Which of 8 films that contain arsenic has an ionisation energy of 5.33 eV, within 0.03 eV? We calculated the ionisation energy with RPBE in GPAW, one candidate at a time. We took the structures from earlier relaxations with PBE.

Earlier calculations provide the band gap for all candidates. The table lists them.

| candidate | crystal structure | film | band gap (eV) |
|---|---|---|---|
| InAs(10-10) | wurtzite | 15.1 Å | 0.470 |
| Al2Ga2AsP3(010) | Cm | 9.8 Å | 1.630 |
| GaInAs2(11-20) | P3m1 | 8.4 Å | 1.188 |
| AlIn2AsP2(11-20) | P3m1 | 4.2 Å | 2.064 |
| Ge15As2N18(0001) | – | 8 Å, As at the surface | 0.890 |
| Ga2AsN(11-20) | P3m1 | 3.6 Å | 2.078 |
| AlAs(110) | zinc blende | 10.1 Å | 0.861 |
| GaInAsN(11-20) | P3m1 | 7.4 Å | 0.314 |

Earlier results for films that contain arsenic show that those with a larger band gap mostly have a higher ionisation energy. We used this to guide the choice. We began with GaInAsN(11-20), which gives 4.60 eV. The value is too low. The next candidate, AlIn2AsP2(11-20), has a larger band gap of 2.064 eV and gives 5.34 eV. Its value matches 5.33 eV within the tolerance, so this crystal is the one we looked for.